At which biaxial strain in the (100) plane does the mean nearest-neighbour distance of ZrTi3Si4 (Pm) reach 2.5319 Å, within 0.0020 Å? PBEsol calculations in VASP 6.6.1 answer this. Calculations are available only at the following settings: 0, +1, +2 and +3 %.

A first run is made at 0 %. It gives 2.4970 Å. It is known that stretching a crystal usually moves its atoms apart. As the value is too low, the search moves to +2 % and obtains 2.5209 Å. A linear estimate from the last two runs points to about +2.9 %. The closest setting available is +3 %, which gives 2.5323 Å. With this value inside the tolerance, the search is complete after three runs.